Target volume per atom of Si2N2O (Cmc2_1) and the corresponding share of Si replaced by Ge

At what share of Si replaced by Ge does Si2N2O (Cmc2_1) have a volume per atom of 12.125 Å³, within 0.100 Å³? This is determined by calculation, using SevenNet-0 in SevenNet. The settings that can be calculated are 0, 25, 50, 75 and 100 %. Values in between cannot be run.

The first run, at 75 %, gives 13.717 Å³. Too high, and the direction is not yet known, so a second point was taken at 100 %, giving 14.303 Å³. A straight line through the last two runs suggests 7 %. The nearest setting that can be used is 0 %, giving 12.178 Å³. That is close enough to the target, and the search stops at this point.